At which biaxial strain in the (010) plane does Sc3CoB2C2 (Imm2) attain a volume per atom of 11.81 Å³, to within 0.01 Å³? This was determined from PET-OMat-S calculations performed with UPET. Calculations are available only at the following settings: -1, -0.5, 0, +0.5 and +1 %.

The first setting, 0 %, gives a value of 11.95 Å³. It is known that stretching a crystal usually gives it more volume. As the value so far was too high, the search moved to -0.5 %, where the result was 11.88 Å³.

A straight line through the last two runs reaches the target at about -1.00 %. The nearest available setting, -1 %, gives 11.81 Å³. The tolerance is thus satisfied, and the search terminates after three runs.